Calculations with PBE in VASP 6.6.1 are used to find out at which pressure the change in volume per atom of PtIr (C2/m) equals -1.318 %, to within 0.090 %. Calculations are possible at 2, 4, 6 and 8 GPa. Settings in between these values are not covered.

The starting point is 2 GPa, and the result there is -0.666 %. With the first run at the edge of the available settings already too high, the search can only continue in one direction. It proceeds to 6 GPa, where the result is -1.923 %. A straight line through the last two runs reaches the target at about 4.1 GPa. The nearest available setting is 4 GPa, which gives -1.307 %. With this result inside the tolerance, the workflow stops, having used three runs in total.